From a set of 8 crystals of space group Imm2 that contain phosphorus, a crystal with a transverse speed of sound of 2.0 km/s, within 0.1 km/s, is to be found by successive PET-OMAD-S calculations with UPET. Earlier calculations provide the volume per atom of every candidate, and these values are collected below.

```
candidate  volume per atom (Å³)
Ga5Bi3P2                 26.284
Al3AsPN                  17.081
Ga3SbAsP                 23.567
Al3Sb2P                  25.824
In3Sb2P                  31.177
Al2InAsP2                22.785
In2AsP                   21.481
AlB2P3                   14.082
```

In previous results for crystals of space group Imm2 that contain phosphorus, the volume per atom and the transverse speed of sound tend to move in opposite directions, so a larger volume per atom is taken to indicate a lower transverse speed of sound when candidates are selected. In2AsP is calculated first and gives 2.2 km/s. The value exceeds the target, so a candidate with a larger volume per atom is chosen. For Al2InAsP2 (22.785 Å³), 3.1 km/s is obtained. Contrary to expectation, the result for Al2InAsP2 departs further from the target. The volume per atom thus provides only a partial guide, and the search goes on. As the result is too high, Ga5Bi3P2 is calculated next, its volume per atom of 26.284 Å³ being larger. It yields 1.9 km/s. With this value, the target of 2.0 km/s is reached, and this crystal was taken as the answer after three runs.